Calculations with PBEsol+D3 in GPAW are used to find at which pressure the volume per atom of AlGa2P3 (Cm) equals 19.47 Å³, within 0.04 Å³. Calculations are available only at 0, 1, 2, 3 and 4 GPa.

The search begins at 1 GPa, which gives 20.08 Å³. The value found up to this point is too high. Pressure lowers the volume per atom, so the search moves to 2 GPa, where the result is 19.88 Å³. The last two runs, joined by a straight line, point to about 4.1 GPa. The nearest setting on offer is 4 GPa. It gives 19.49 Å³. Since the value is now within the tolerance, no further runs are needed. The search took three runs in all.

For reference, the runs are summarized below in the order in which they were performed.

| pressure (GPa) | volume per atom (Å³) |
|---|---|
| 1 | 20.08 |
| 2 | 19.88 |
| 4 | 19.49 |